The goal is a longitudinal speed of sound of 5.2 km/s, within 0.1 km/s, for ScRu (CsCl type). The setting to adjust is the share of Ru replaced by Al, and each run uses PET-OMat-S in UPET 0.3.1. For this exercise, the available settings are limited to 0, 25, 50 and 75 %.

The first run, at 75 %, gives 6.5 km/s. Since the starting setting was an extreme one and its result came out too high, the search can only move in one direction. Trying 25 % gives 5.7 km/s.

Right direction, but not far enough yet. A run at 0 % gives 5.2 km/s. Since this is within the tolerance, no further runs are needed. In total the search took three runs.